The question here is which of 10 crystals that contain carbon has a density of 6.2 g/cm³, within 0.1 g/cm³. I calculated the density for one candidate at a time with PBEsol+D3(BJ) in SIESTA 5.4.2.

The candidates and their known mean atomic masses are as follows.

| candidate | mean atomic mass (u) |
|---|---|
| CO2 (P4_12_12) | 14.7 |
| LiC (Immm) | 9.5 |
| GeC (wurtzite) | 42.3 |
| MgCO3 (R-3c) | 16.9 |
| SiSnC2 (P-4m2) | 42.7 |
| SiC (P6_3mc) | 20.0 |
| SnC (zinc blende) | 65.4 |
| BaCaC2O6 (R-3m) | 29.7 |
| SiC (wurtzite) | 20.0 |
| SiSn3C4 (P-43m) | 54.0 |

Among crystals that contain carbon, a higher mean atomic mass has mostly gone with a higher density in earlier results. This guided the choice of candidates.

I began with MgCO3, which gave 3.0 g/cm³. With the result too low, a higher mean atomic mass was called for, and SiSn3C4 (54.0 u) came next, giving 6.3 g/cm³. That places the crystal within the tolerance, and the search among the candidates ended there.